Calculations with PBEsol in SIESTA are used to find the pressure at which the density of Li8PtO6 (R-3) comes to 4.693 g/cm³, allowing a deviation of 0.020 g/cm³. Calculations can be performed only at the following settings: 0, 2.5, 5 and 10 GPa.

Starting at 0 GPa, one obtains 4.504 g/cm³. The value obtained so far is too low. Since pressure raises the density, the next run is made at 2.5 GPa, which gives 4.607 g/cm³.

A straight line through the last two runs reaches the target at about 4.6 GPa. The nearest available setting is 5 GPa, which gives 4.707 g/cm³. The deviation from the target is within the tolerance, and the search ends here.